### Screening crystals of two elements for a target density

We sought which of 9 crystals of two elements has a density of 4.59 g/cm³, within 0.40 g/cm³, calculating the density one candidate at a time with BLYP in VASP.

The mean atomic mass of each candidate, which was already known, is listed in the following table.

```
candidate    structure  mean atomic mass (u)
AlN          rock salt                  20.5
WC           rock salt                  97.9
TaSi2           P6_422                  79.0
NbCu         rock salt                  78.2
NbTe           WC type                 110.3
TiSi2             Immm                  34.7
BeTe       zinc blende                  68.3
CaH4             Pm-3m                   8.8
CuAu              R-3m                 130.3
```

Among crystals of two elements, a higher mean atomic mass has mostly gone with a higher density in earlier results, and the choice of candidates is guided by this. We began with TaSi2, whose density comes out as 8.49 g/cm³. Being too high, this led us to a candidate with a lower mean atomic mass, namely TiSi2 (34.7 u), for which the calculation gives 3.82 g/cm³. The value lies below the target, and the next candidate, BeTe, has a higher mean atomic mass of 68.3 u. It yields 4.75 g/cm³. As this value agrees with 4.59 g/cm³ within the tolerance, this is the crystal sought, and the search ends here.